### Selecting one of the crystals that contain caesium by minimum direct gap

This section searches 9 crystals that contain caesium for one with a minimum direct gap of 0.4 eV within 0.1 eV. Each candidate's minimum direct gap is calculated in turn with PBEsol, using VASP. The geometries used here are not relaxed with the same method as the properties. They come from an earlier relaxation with PBE.

The table below lists the known mean atomic mass of each candidate.

| candidate | structure | mean atomic mass (u) |
|---|---|---|
| CsAg3O2 | P-3m1 | 81.4 |
| CsK5S6 | Amm2 | 43.4 |
| Cs2RbPb3I9 | P-3m1 | 141.0 |
| CsPbF3 | I4/mcm | 79.4 |
| Cs2Au2Br3Cl3 | Fmm2 | 100.6 |
| Cs2RbGe3I9 | P-3m1 | 114.1 |
| CsMnI3 | P6_3/mmc | 113.7 |
| Cs2RbSn3I9 | P-3m1 | 123.3 |
| Cs2AgSbCl6 | Fm-3m | 70.8 |

Earlier results for crystals that contain caesium show that those with a higher mean atomic mass mostly have a smaller minimum direct gap, and this guides the choice of candidates.

1. CsK5S6 is taken first, and its minimum direct gap is 1.6 eV.
2. This is too high, so a crystal with a higher mean atomic mass comes next: CsAg3O2, whose mean atomic mass is 81.4 u. It gives 1.5 eV.
3. The result lies above the target. The next choice, Cs2RbSn3I9, has a higher mean atomic mass of 123.3 u and gives 0.4 eV.

That matches the target of 0.4 eV to within tolerance, so this crystal is the one sought, found after three runs.